**Selecting from crystals that contain sulfur by band gap**

Which of 15 crystals that contain sulfur has a band gap of 1.133 eV, within 0.050 eV? We compute the band gap one candidate at a time with G0W0@PBE in VASP. Prior to these runs, each structure was relaxed with r2SCAN+D3(BJ).

Candidates and their mean atomic mass, known beforehand:

```
candidate,mean atomic mass (u)
ZrSeS (C2/m),67.4
GaS (P-6m2),50.9
InBiS3 (Cm),84.0
BiSbS4 (P-1),76.5
W3MoTe3SeS4 (Pm),103.1
HfSnSe2S2 (P-3m1),86.5
SnPbS4 (P3m1),75.7
CuBiSCl2 (Cmcm),75.1
Al2SeS (P-3m1),41.2
Mo2Se3S (P3m1),76.8
ZrSnS4 (P-3m1),56.4
WMo3Se2S6 (Pm),68.5
Bi2S3 (C2/m),102.8
WMoSeS3 (P3m1),75.8
BiSbS3 (R3m),85.4
```

The choice is guided by earlier results for crystals that contain sulfur: where the mean atomic mass is higher, the band gap is mostly smaller. The search begins with GaS, at 2.487 eV. Too high. Next is Bi2S3, with the higher mean atomic mass of 102.8 u, giving 1.149 eV. The target, 1.133 eV, is met within tolerance, so the search ends with this crystal after two runs.